## Finding the share of Ti replaced by Sn at which Na2TiO3 (C2/c) reaches a given density

At what share of Ti replaced by Sn does the density of Na2TiO3 (C2/c) reach 3.58 g/cm³, to within 0.07 g/cm³? We answer this with calculations using MACE-MPA-0 in MACE. We are restricted to the settings 0, 25, 50, 75 and 100 %, and no other runs can be performed.

We begin at 25 % and obtain 3.77 g/cm³.

The value is above the target. Since one run alone does not show the direction, we try 0 % next and obtain 3.44 g/cm³. No available setting meets the tolerance. The target of 3.58 g/cm³ lies between the results for the neighbouring settings 0 % and 25 %, but both miss it by too much. Of the two, 0 % comes closest, giving 3.44 g/cm³, and a straight-line interpolation between them places the target at about 11 %.